## Picking a crystal by its bulk modulus among crystals of space group P4/mmm that contain gold

Target: a bulk modulus of 84.4 GPa, with a tolerance of 7.0 GPa, from a pool of 11 crystals of space group P4/mmm that contain gold. We calculate candidates one by one with MACE-MPA-0 in MACE. We already have the formation energy for all candidates from earlier calculations. Here they are.

```
candidate  formation energy (eV/atom)
Mn6InAuC2                       −0.05
MgZnNiAu                        −0.28
Cs2YAuI6                        −1.31
Mg2NiAu                         −0.35
Cs2GaAuI6                       −0.92
FeAuPt2                         −0.05
Mn6AlAuC2                       −0.14
GaAu5P                           0.05
FeAuIr6                          0.17
Zn2NiAu                         −0.20
Fe6AuPt                          0.03
```

In earlier results for crystals of space group P4/mmm that contain gold, the bulk modulus was mostly higher where the formation energy was higher. This tells us which candidate to try next.

We start with GaAu5P: 92.4 GPa. That is too high, so the next pick has a lower formation energy: Mn6InAuC2, at −0.05 eV/atom. It gives 134.1 GPa. Mn6InAuC2 went the wrong way despite its formation energy. So formation energy alone does not decide it, and the search goes on. Since that is too high, we choose Mg2NiAu, with a lower formation energy of −0.35 eV/atom, and obtain 81.3 GPa. The search stops with this crystal, since it is the one we were looking for.